This section describes a search among 11 crystals of space group P4/nmm for a density of 2.160 g/cm³, within a tolerance of 0.300 g/cm³. Each candidate was calculated in turn with PBEsol as implemented in GPAW. We list below the mean atomic mass of all candidates, which is known beforehand.

```
candidate,mean atomic mass (u)
BaZrN2,64.1
NbAg,100.4
Na2BH4ClO4,13.4
TiTa,114.4
NaAlGa,39.9
BaCdAsF,85.9
NaMgSb,56.4
Mn2Sb,77.2
NaGa2CdPd,76.3
WO3,58.0
In2AsP,83.9
```

In earlier results for crystals of space group P4/nmm, the mean atomic mass and the density mostly rise together, so that a higher mean atomic mass goes with a higher density. We use this to pick candidates.

The first candidate is NaGa2CdPd, whose density comes out as 6.147 g/cm³.

The value lies above the target. A crystal with a lower mean atomic mass is therefore next: NaAlGa, whose mean atomic mass is 39.9 u. It gives 3.095 g/cm³.

Since the result is too high, we moved to a lower mean atomic mass and calculated Na2BH4ClO4 (13.4 u), obtaining 2.130 g/cm³.

This crystal therefore meets the requirement, and no further candidates need to be calculated.